Task: tune the biaxial strain in the (0001) plane until GaAlAs2 (P3m1) has a minimum direct gap of 0.505 eV, within 0.020 eV. All runs are PBE in VASP 6.6.1. The available settings are limited to 0, +1.2, +2.4 and +3.6 %, and the answer must be sought among these.

Run 1 at +1.2 % gives 0.657 eV.

Above target. A second run at +2.4 % should show the direction. It gives 0.518 eV.

This falls within the tolerance of the target, and the search ends after two runs.